Target: volume per atom of TaNbN2 (Imm2) equal to 11.03 Å³, tolerance 0.02 Å³. Variable: biaxial strain in the (001) plane. Method: PBEsol. Program: VASP. Runs are available only at the following settings: 0, +0.8, +1.6 and +2.4 %.

Run 1, at 0 %: 10.65 Å³. Because stretching a crystal usually gives it more volume, and the value obtained so far is too low, the search moves to +1.6 %. This run gives 10.89 Å³. A straight line through the last two runs reaches the target at about +2.53 %. The nearest available setting is +2.4 %, which gives 11.02 Å³. This is within the tolerance, and the search ends.